Target: an elastic constant C44 of 58.6 GPa, within 4.0 GPa, among 9 crystals of space group I4/mmm that contain nitrogen. Calculations are MACE-MPA-0 in MACE, one candidate per run. I collected the formation energy of the candidates from earlier calculations:

| candidate | formation energy (eV/atom) |
|---|---|
| HfTi2N3 | -1.7838 |
| HfNb4N5 | -1.1568 |
| Zr2HfCN2 | -1.5549 |
| YGaIn2N4 | -0.2960 |
| Nb2MoCN2 | -0.6027 |
| YSc2InN4 | -1.2820 |
| TaNb4N5 | -0.9555 |
| Zr3CN2 | -1.5180 |
| Ti3Mo2N5 | -1.1681 |

Among crystals of space group I4/mmm that contain nitrogen, a higher formation energy has mostly gone with a lower elastic constant C44 in earlier results, so I let that guide the choice.

I started with Zr2HfCN2 and got 144.8 GPa.

Above target. Next candidate: Nb2MoCN2, formation energy -0.6027 eV/atom, which is higher. It gives 39.7 GPa.

That falls short, so I went to a lower formation energy with HfNb4N5 (-1.1568 eV/atom): 60.5 GPa.

This is within tolerance, so the search ends here after three runs.